The search concerns which of 14 films with (110) faces has an ionisation energy of 5.8 eV to within 0.1 eV. Candidates are evaluated one by one using r2SCAN in the unnamed code. For each candidate, the mean nearest-neighbour distance obtained in earlier calculations is summarised in the table below.

\begin{tabular}{lrrr}
\hline
candidate & crystal structure & film & mean nearest-neighbour distance (Å) \\
\hline
Ba2FeBiO6(110) & Fm-3m & 5.8 Å & 1.997 \\
LaNbO4(110) & C2/c & 4.9 Å & 1.919 \\
BN(110) & zinc blende & 3.8 Å & 1.481 \\
AgCl(110) & rock salt & 9.6 Å & 2.704 \\
BSbO4(110) & I4\_1/amd & 8.9 Å & 1.586 \\
In2GeTe(110) & I-42d & 4.5 Å & 2.678 \\
InP(110) & zinc blende & 10.4 Å & 2.536 \\
BaSrBiCl(110) & P4/mmm & 9.9 Å & 3.279 \\
MgZnTe2(110) & I-42d & 6.7 Å & 2.632 \\
Li2S(110) & antifluorite & 8.1 Å & 2.400 \\
V2Cd2O7(110) & C2/m & 16.6 Å & 1.799 \\
Si2N2O(110) & Cmc2\_1 & 14.1 Å & 1.652 \\
BeSnP2(110) & – & 10 Å, P at the surface & 2.236 \\
Cs2SiF6(110) & Fm-3m & 12.5 Å & 2.003 \\
\hline
\end{tabular}

For films with (110) faces, it is known from earlier results that the ionisation energy is mostly lower where the mean nearest-neighbour distance is larger. This relation is applied when candidates are chosen.

For Si2N2O(110), chosen as the starting candidate, the ionisation energy is found to be 6.9 eV.

A larger mean nearest-neighbour distance is sought next because the value is too high, and Cs2SiF6(110), with a mean nearest-neighbour distance of 2.003 Å, gives 8.2 eV.

Against the rule of thumb, Cs2SiF6(110) gives a value further from the target. The mean nearest-neighbour distance is therefore not the only relevant factor, and further candidates are examined. A larger mean nearest-neighbour distance is sought next because the value is too high, and AgCl(110), with a mean nearest-neighbour distance of 2.704 Å, gives 5.8 eV.

This crystal is therefore the one sought, and the search was ended after three runs.